## Minimum direct gap of AlB2N3 (P-4m2) as a function of biaxial strain in the (001) plane

The question addressed is at which biaxial strain in the (001) plane the minimum direct gap of AlB2N3 (P-4m2) comes to 3.39 eV, within 0.01 eV. It is answered with OFR2 calculations in VASP. Calculations can be carried out at 0, +0.5, +1 and +1.5 % and at no other settings.

A value of 3.43 eV results from the initial run at 0 %.

The first run was made at one end of the available settings, and its value was too high. Only settings on one side remain, so +1 % was run next. It gave 3.35 eV.

A straight line through the last two runs reaches the target at about +0.50 %. The nearest available setting, +0.5 %, gives 3.39 eV.

The target of 3.39 eV is thereby met within the tolerance. No further runs are needed.